**How to pick, from crystals that contain magnesium, a crystal with a given elastic constant C13**

Our question is which of 17 crystals that contain magnesium has an elastic constant C13 of 46.71 GPa, allowing a tolerance of 3.00 GPa. We calculate the elastic constant C13 with PBEsol in the unnamed code, one candidate after another.

We can draw on earlier calculations here, since they give the formation energy of every candidate. The table that follows summarizes them.

```
candidate    structure  formation energy (eV/atom)
MgCu3O4         P4/mmm                       -1.03
MgZn4S5          I-4m2                       -0.94
LaMgBN          P4/nmm                       -0.71
MgZn4O5            R3m                       -1.70
MgB2            P6/mmm                       -0.13
MgHfO3             R-3                       -3.19
Mg2AlAuTe4       I-42m                       -0.52
Mg2Pd3O8        P6_3mc                       -1.17
MgZn2Hg2Te5      I-4m2                       -0.36
MgZr2Ti         P4/mmm                        0.00
MgCd2HgSe4       I-42m                       -0.63
MgSc2HfO6           R3                       -3.40
LiMg2InS4        I-42m                       -1.19
Mg2Cd2TeS3         R3m                       -0.92
Mg4BeSe5           I-4                       -1.11
MgZnHgO3          P3m1                       -1.40
MgZn2O3         P6_3mc                       -1.87
```

Earlier results for crystals that contain magnesium show that those with a higher formation energy mostly have a lower elastic constant C13, and we can use this to guide our choice.

We begin with MgB2, whose elastic constant C13 comes out as 43.04 GPa.

The result is too low. Following our rule, we turn to MgZn2Hg2Te5, which has a lower formation energy of -0.36 eV/atom, and obtain 36.78 GPa.

Contrary to the rule, MgZn2Hg2Te5 takes us further from the target. Clearly the formation energy alone does not decide the outcome, so we carry on. To bring the value up toward the target, we pick a crystal with a lower formation energy, namely MgCd2HgSe4 with -0.63 eV/atom. It yields 44.88 GPa.

So this is the crystal we were looking for, with a result close enough to 46.71 GPa. The search took three runs.